**Exercise: the volume per atom of ZnCdSeS (P3m1) as a function of the strain along [0001] under uniaxial stress**

The task in this exercise is to find the strain along [0001] under uniaxial stress that brings the volume per atom of ZnCdSeS (P3m1) to 22.84 Å³, to within 0.01 Å³, using LDA as implemented in CP2K. Calculations are available only at the following settings: -2.4, -1.6, -0.8 and 0 %.

At −1.6 %, the first result is 22.75 Å³. Recall that stretching a crystal usually gives it more volume. The value so far being too low, the next run takes −0.8 %, and the result is 22.82 Å³. Still short of the target, so we continue to 0 %, which gives 22.88 Å³. Between the neighbouring settings −0.8 % and 0 % lies the target, 22.84 Å³, but neither result is within the tolerance. The search therefore ends without a match. The closest is −0.8 %, giving 22.82 Å³. Interpolating in a straight line gives about −0.53 %.

All of the runs discussed in the steps above are summarised in the table that follows, in the order they were made.

| strain (%) | volume per atom (Å³) |
|---|---|
| −1.6 | 22.75 |
| −0.8 | 22.82 |
| 0 | 22.88 |